### A worked example: setting the lattice parameter c of CoCuAg (Imm2) through the pressure

In this example we ask at which pressure the lattice parameter c of CoCuAg (Imm2) reaches 8.1027 Å, within 0.0070 Å. We answer the question with calculations using PBEsol in VASP 6.6.1. In the present case, a calculation can be run at 0, 1.5, 3 and 6 GPa only.

We begin at 0 GPa and obtain 8.2351 Å. The current value is too high. From physics we expect the following: pressure usually shortens the lattice parameters. Following this, we continue with 1.5 GPa and obtain 8.1945 Å.

If we draw a straight line through the last two runs, it meets the target at roughly 4.9 GPa. We therefore take the nearest available setting, 6 GPa, and obtain 8.0978 Å. The value agrees with the target of 8.1027 Å within the tolerance, which concludes the search after three runs.